## Mean nearest-neighbour distance of AlGa4Sb5 (Cm) as a function of share of Ga replaced by In

We determine, with r2SCAN in VASP, the share of Ga replaced by In at which AlGa4Sb5 (Cm) attains a mean nearest-neighbour distance of 2.7250 Å to within 0.0040 Å. The accessible settings are restricted to 0, 37.5, 62.5, 75 and 100 %.

The first run, at 37.5 %, gives 2.6805 Å. A second point is needed, as the value is too low and its trend unknown. At 75 %, it is 2.7252 Å. The result lies within tolerance, so the search stops after two runs. Interpolated, the setting for exactly 2.7250 Å is about 74.8 %.